Finding a crystal with a chosen surface energy among films that contain magnesium

Which of these 13 films that contain magnesium has a surface energy of 1.5 J/m², within 0.1 J/m²? We calculate the surface energy for one candidate at a time, using PET-OMat-S in UPET 0.3.1. Each candidate's mean nearest-neighbour distance is known from earlier calculations, as shown in this table:

<table>
<tr><th>candidate</th><th>crystal structure</th><th>film</th><th>mean nearest-neighbour distance (Å)</th></tr>
<tr><td>Mg2SbN3(110)</td><td>Cmc2_1</td><td>10.2 Å</td><td>2.008</td></tr>
<tr><td>Mg2CdHgTe4(010)</td><td>Cm</td><td>11.7 Å</td><td>2.798</td></tr>
<tr><td>Mg2SnO4(010)</td><td>Pbam</td><td>9.8 Å</td><td>1.991</td></tr>
<tr><td>MgPbSeS(11-20)</td><td>R3m</td><td>8.1 Å</td><td>2.559</td></tr>
<tr><td>MgPbSe2(11-20)</td><td>R-3m</td><td>6.1 Å</td><td>2.739</td></tr>
<tr><td>MgZn(100)</td><td>Pmmn</td><td>6.2 Å</td><td>2.726</td></tr>
<tr><td>MgCd2SeS2(11-20)</td><td>P3m1</td><td>4.2 Å</td><td>2.462</td></tr>
<tr><td>Mg3Bi2(11-20)</td><td>P-3m1</td><td>4.7 Å</td><td>2.921</td></tr>
<tr><td>MgAlB4(100)</td><td>Immm</td><td>4.6 Å</td><td>1.913</td></tr>
<tr><td>Mg2PtSi(10-10)</td><td>P6_3/mmc</td><td>11.0 Å</td><td>2.584</td></tr>
<tr><td>MgZnSeS(11-20)</td><td>P3m1</td><td>8.1 Å</td><td>2.373</td></tr>
<tr><td>MgO(001)</td><td>rock salt</td><td>17.0 Å</td><td>2.124</td></tr>
<tr><td>Mg3Hg2SeS4(11-20)</td><td>R3m</td><td>4.1 Å</td><td>2.431</td></tr>
</table>

We can use a trend seen in earlier results for films that contain magnesium. Those with a larger mean nearest-neighbour distance mostly have a lower surface energy, which tells us where to look. We start with MgPbSeS(11-20). Its surface energy comes out as 0.3 J/m². We are below the target, which points to a smaller mean nearest-neighbour distance. The next candidate is MgAlB4(100), with a mean nearest-neighbour distance of 1.913 Å, and it gives 2.4 J/m². If we draw a straight line through the last two results, the target falls at a mean nearest-neighbour distance of about 2.190 Å. The closest remaining candidate is MgO(001) (2.124 Å), which gives 0.9 J/m². The linear estimate from the last two results is a mean nearest-neighbour distance of about 2.040 Å. Among those left, Mg2SbN3(110) is nearest at 2.008 Å, and its result is 1.5 J/m². This is the one we were after, with the target of 1.5 J/m² met, and the search ends after four runs.